The lattice parameter a of ZnS (rock salt) should come to 3.6737 Å, within 0.0100 Å. The share of S replaced by Se that achieves this is sought with PBEsol in VASP 6.6.1. Runs are possible only at 0, 16.7, 50, 83.3 and 100 %.

At 83.3 %, the first result is 3.7018 Å. Too high so far. With a single point the direction is unknown, so 100 % is tried next, giving 3.7298 Å.

The step made things worse. So the next run goes the opposite way, to 16.7 %, and returns 3.5808 Å. Between 16.7 % and 83.3 % the value crosses the target. A run at 50 %, which lies between, gives 3.6487 Å. The search ends without a match. Between the neighbouring settings 50 % and 83.3 % the target of 3.6737 Å is crossed, yet both results miss the tolerance. 50 % comes closest, at 3.6487 Å. Linear interpolation puts the target near 66 %.